This problem asks for the share of Si replaced by Pb that brings the mean nearest-neighbour distance of Si3Ge4Sn (I-42m) to 2.473 Å, within 0.010 Å. Each run is a PET-OMAD-S calculation in UPET. Only the settings 0, 33.3, 66.7 and 100 % are available for the runs.

The initial calculation at 100 % yields 2.691 Å. The first run, at the extreme setting, gave a value that was too high, which leaves only one direction open. The run at 33.3 % comes next and yields 2.475 Å. The target is thus met within the tolerance, and the search concludes after two runs.